**Finding the strain along [100] under uniaxial stress that gives WMoSi4 (P2) a chosen volume per atom**

We want to know at which strain along [100] under uniaxial stress the volume per atom of WMoSi4 (P2) reaches 13.67 Å³, within 0.02 Å³. We answer this with PBEsol calculations in VASP 6.6.1. Runs are available at 0, +1.5, +3 and +4.5 % and at no other settings.

At +3 %, the starting point, the calculation yields 13.53 Å³. The value obtained so far is too low. Since stretching a crystal usually gives it more volume, the next run uses +4.5 %, which gives 13.66 Å³. This is within the tolerance, so the search is complete.